The question is at which strain along [0001] under uniaxial stress the minimum direct gap of Al3GaO6 (R3) reaches 4.780 eV, within 0.020 eV. I answer it with RPBE+D3 calculations in GPAW 26.7.0. Before these calculations, I had relaxed the crystal structures with PBEsol. The protocol allows runs at 0, +1, +2 and +3 % and at no other settings.

I begin with a run at 0 % and obtain 5.000 eV. I began at the extreme setting of the range. That result was above the target, which leaves only the settings on one side. With +1 % I get 4.929 eV. I estimate the target at about +3.1 % with a straight line through the previous two runs. Running at +3 %, the nearest setting, I obtain 4.735 eV. With the target between the values at +1 % and +3 %, the next run is at +2 %. It yields 4.837 eV. The search ends without a match. Neighbouring settings +2 % and +3 % bracket the target of 4.780 eV, yet both results stay outside the tolerance. I record +3 % as the closest, with 4.735 eV, and note that linear interpolation puts the target at about +2.6 %.